**Tuning the minimum direct gap of ZrSO (P4/nmm) by biaxial strain in the (110) plane**

We determine the biaxial strain in the (110) plane for which the minimum direct gap of ZrSO (P4/nmm) comes to 1.617 eV, within 0.004 eV, by a sequence of calculations with HSE06 in VASP. The structures used here are those obtained earlier by relaxation with r2SCAN. At settings other than -3.6, -2.4, -1.2 and 0 %, no runs could be done.

The calculation at 0 % serves as a starting point and gives 1.681 eV. The first run was made at one end of the available range of settings, and its value was too high. Only settings on one side therefore remain, and the next run, at −1.2 %, gives 1.644 eV.

A straight line through the last two runs reaches the target at about −2.1 %. The nearest available setting is −2.4 %, which gives 1.616 eV. The deviation from the target is now within the tolerance, and the search is concluded.